## Choosing the biaxial strain in the (001) plane for TiSi2O6 (C2) to reach a set minimum optical phonon frequency

This search looks for the biaxial strain in the (001) plane that brings the minimum optical phonon frequency of TiSi2O6 (C2) to 69.6 cm⁻¹, with a tolerance of 0.2 cm⁻¹, using PBE calculations run in the unnamed plane-wave code. The calculations are restricted to the following settings: -1.5, -0.75, 0, +0.75 and +1.5 %.

Starting at 0 %, we obtain 71.6 cm⁻¹.

Because the value lies above the target and the direction is not yet known, we add a run at +0.75 %. It yields 70.0 cm⁻¹.

The direction was right and the step too short. A run further on, at +1.5 %, gives 69.6 cm⁻¹.

After three runs, the setting +1.5 % gives 69.6 cm⁻¹ and satisfies the target.